## Target lattice parameter a within crystals with the half-Heusler structure

Candidates are calculated one after another until one has a lattice parameter a of 5.900 Å, within 0.020 Å. The pool holds 10 crystals with the half-Heusler structure. The method is r2SCAN in GPAW. The table gives the known mean atomic mass for every candidate.

```
candidate,mean atomic mass (u)
HgPtSi,141.25
AlGaCo,51.88
NaZnAs,54.43
InCuAu,125.11
LiAlSi,20.67
ZrCoSb,90.64
ZnHF,28.46
ZrPtGe,119.64
LiGaSi,34.92
LiCdP,50.11
```

Earlier results for crystals with the half-Heusler structure show a trend. Those with a higher mean atomic mass mostly have a larger lattice parameter a. This guides the choice of candidate.

The calculation for ZrPtGe comes first. Its lattice parameter a is 6.166 Å. The target is lower. Hence ZrCoSb is tried, whose mean atomic mass is lower at 90.64 u. Its value is 6.063 Å. If the last two results are joined by a straight line, the target corresponds to a mean atomic mass of roughly 44.75 u. Among those not yet calculated, LiCdP (50.11 u) is nearest, and the result is 6.095 Å. The result for LiCdP moved away from the target. This runs against the rule of thumb. So the mean atomic mass is not all that counts. The search goes on. Since the value is too high, ZnHF is tried next for its lower mean atomic mass of 28.46 u. It gives 4.880 Å. The result falls short. Next comes LiGaSi, with a higher mean atomic mass of 34.92 u. The calculation gives 5.888 Å. The candidate LiGaSi meets the target with 5.888 Å. The search took five runs.